# Among crystals of space group P-42m: a crystal with a specified transverse speed of sound

Calculations with PET-OMAD-S in UPET are run on one candidate at a time to find which of 10 crystals of space group P-42m has a transverse speed of sound of 4.522 km/s, within 0.100 km/s. Listed below is the mean atomic mass of each candidate, known beforehand.

| candidate | mean atomic mass (u) |
|---|---|
| Al2GaInN4 | 37 |
| AlGa2InSb4 | 96 |
| In4SbAsP2 | 90 |
| AlGa2InAs4 | 73 |
| Ga2In2Sb3P | 96 |
| Ag2HgI4 | 132 |
| Al4SbAsP2 | 46 |
| AlGa2InP4 | 51 |
| Si14GeC | 30 |
| Al2HgTe4 | 109 |

Among crystals of space group P-42m, a higher mean atomic mass has mostly gone with a lower transverse speed of sound in earlier results. The choice follows this.

A first calculation, for Al2GaInN4, gives 4.111 km/s. Below target. Next is Si14GeC, whose mean atomic mass is lower, at 30 u. It returns 4.589 km/s. Close enough to 4.522 km/s, so this crystal is the one looked for.